Take 12 crystals that contain titanium. We're looking for a formation energy of -1.168 eV/atom, to within 0.060 eV/atom. We compute one candidate at a time, with rev-vdW-DF2 in VASP 6.6.1. Earlier calculations gave the mean nearest-neighbour distance for every candidate. The table lists them.

| candidate | mean nearest-neighbour distance (Å) |
|---|---|
| ZrTiCl6 (P-31m) | 2.45 |
| Zr2TiSe3S3 (P3m1) | 2.56 |
| TiSn4Se2S8 (P3m1) | 2.58 |
| ZrTiS4 (P3m1) | 2.50 |
| TiMoTe4 (P-6m2) | 2.76 |
| TiMnBr2O2 (Pmm2) | 2.18 |
| HfTi2VSi8 (C222) | 2.52 |
| TiPtS4 (P-3m1) | 2.42 |
| TiSnTe4 (P2/m) | 2.81 |
| TiTe2 (P6_3/mmc) | 2.79 |
| TiWMo2Te8 (Cm) | 2.74 |
| TiMoCl4 (P2/m) | 2.47 |

We look at earlier results for crystals that contain titanium. Those with a larger mean nearest-neighbour distance mostly show a higher formation energy. So we choose with that in mind.

Start with TiWMo2Te8. It comes out at -0.267 eV/atom. That's above the target. We go for a smaller mean nearest-neighbour distance: ZrTiCl6, with 2.45 Å. Result: -1.878 eV/atom. The straight line through the last two results hits the target near 2.58 Å in mean nearest-neighbour distance. Of the crystals left, TiSn4Se2S8 is nearest, with 2.58 Å. It comes out at -0.636 eV/atom. From the last two points, a straight line gives a mean nearest-neighbour distance of roughly 2.52 Å. HfTi2VSi8 is closest among the rest, at 2.52 Å. We get -0.504 eV/atom. That's the wrong way for HfTi2VSi8, even though the rule of thumb said otherwise. So the mean nearest-neighbour distance isn't everything. The search goes on. With the value too high, a smaller mean nearest-neighbour distance is sought, and TiMoCl4 (2.47 Å) is selected. It returns -1.177 eV/atom. That matches -1.168 eV/atom. This is the one. It took five runs.